This section searches 14 films with (11-20) faces for an ionisation energy of 4.83 eV, within 0.05 eV. Calculations are done individually with VASP, using PBEsol.

Values of band gap for each candidate, from earlier calculations, are listed below.

```
candidate           crystal structure                     film  band gap (eV)
Ge2SnTe2Se(11-20)                P3m1                    6.3 Å           0.36
Ga5SbAs4(11-20)                   R3m                    8.1 Å           0.80
CdPbTeS(11-20)                    R3m                    6.3 Å           1.76
LuYO3(11-20)                     P3m1                    7.2 Å           2.82
CuAgBrCl(11-20)                  P3m1                    7.9 Å           1.11
MgO(11-20)                   wurtzite                    6.6 Å           3.07
Sc2O3(11-20)                    P-3m1                   10.1 Å           3.09
MgCd4Te2Se3(11-20)                R3m                    4.4 Å           2.10
MgSe(11-20)                  wurtzite                    4.2 Å           3.10
Al2InSb3(11-20)                  P3m1                    8.9 Å           0.70
Cd2HgTeS2(11-20)                 P3m1                    8.6 Å           1.14
GaInP2(11-20)                    P3m1                    8.0 Å           1.62
AlIn4P5(11-20)                    R3m                    4.1 Å           1.81
HfSiC2(11-20)                       –  10 Å, Hf at the surface           0.78
```

For films with (11-20) faces, earlier results indicate that a larger band gap mostly goes with a higher ionisation energy. The next candidate is chosen on this basis.

1. For CdPbTeS(11-20), the first candidate, the calculated ionisation energy is 5.02 eV.
2. Since the value is above the target, GaInP2(11-20) is chosen next for its smaller band gap of 1.62 eV. It yields 5.43 eV.
3. For GaInP2(11-20), the value shifted in the wrong direction. The band gap therefore does not determine the result alone, and further candidates are needed. Since the value is above the target, Al2InSb3(11-20) is chosen next for its smaller band gap of 0.70 eV. It yields 4.80 eV.

This crystal is the one sought, and the search ends.